Which of 9 crystals of space group I4/mmm has a maximum zone-centre phonon frequency without LO shift of 646.84 cm⁻¹, to within 20.00 cm⁻¹? Each candidate is calculated in turn with PET-OMAD-S in UPET 0.3.1. Each candidate's mean nearest-neighbour distance is already known from earlier work and is given in the table below.

| candidate | mean nearest-neighbour distance (Å) |
|---|---|
| TiGa3 | 2.648 |
| ScAg2 | 2.876 |
| CsN2 | 1.786 |
| ZrHf2C3 | 2.303 |
| AgAuSn | 2.777 |
| Y2InN3 | 2.350 |
| LiAu2P2 | 2.509 |
| BaHg2As2 | 2.894 |
| SrSnBi2 | 3.431 |

The choice is guided by earlier results for crystals of space group I4/mmm: in these, the maximum zone-centre phonon frequency without LO shift is mostly lower where the mean nearest-neighbour distance is larger.

The first candidate is Y2InN3, with a maximum zone-centre phonon frequency without LO shift of 556.04 cm⁻¹. Since this lies below the target, the next candidate is ZrHf2C3, with a smaller mean nearest-neighbour distance of 2.303 Å. It gives 601.31 cm⁻¹. The value is below the target. The next candidate has a smaller mean nearest-neighbour distance: CsN2, at 1.786 Å, which gives 1927.46 cm⁻¹. Search closed after three runs. On the evidence gathered, the wanted mean nearest-neighbour distance should lie between 1.786 Å and 2.303 Å. None of the candidates not yet calculated falls in that window. Of those calculated, ZrHf2C3 came nearest, at 601.31 cm⁻¹.